**Screening films that contain antimony by ionisation energy**

Here we search 9 films that contain antimony for an ionisation energy of 4.997 eV, to within 0.030 eV. Each candidate is calculated in turn with LDA, using GPAW 26.7.0. The table below shows each candidate's mean nearest-neighbour distance, as found in earlier calculations.

| candidate | crystal structure | film | mean nearest-neighbour distance (Å) |
|---|---|---|---|
| In3SbAsP(100) | Imm2 | 8.6 Å | 2.58 |
| GaBSbAs(11-20) | R3m | 3.8 Å | 2.14 |
| AlGaSbAs(11-20) | P3m1 | 4.1 Å | 2.43 |
| Al2InSb3(11-20) | P3m1 | 6.6 Å | 2.66 |
| B2SbAs(11-20) | R3m | 3.5 Å | 2.01 |
| AlInSbN(11-20) | R3m | 3.8 Å | 2.05 |
| Ga2SbAs(110) | – | 8 Å, Sb at the surface | 2.46 |
| Li3Sb(111) | Cu3Au type | 4.7 Å | 2.78 |
| Al2SbAs(11-20) | R3m | 14.6 Å | 2.48 |

For films that contain antimony, earlier data suggest the mean nearest-neighbour distance and the ionisation energy mostly move in opposite directions: a larger mean nearest-neighbour distance usually means a lower ionisation energy. This steers the search.

Candidate one is GaBSbAs(11-20), and it gives 5.368 eV. Above target. Next is AlGaSbAs(11-20), chosen for its larger mean nearest-neighbour distance (2.43 Å), and it gives 5.569 eV. Here the rule of thumb fails: AlGaSbAs(11-20) lands further from the target. Mean nearest-neighbour distance is clearly only part of the picture. The search continues. To bring the value down toward the target, we move to a larger mean nearest-neighbour distance with Al2InSb3(11-20), whose mean nearest-neighbour distance is 2.66 Å. Its result is 5.016 eV. This crystal meets the target, so the search is done.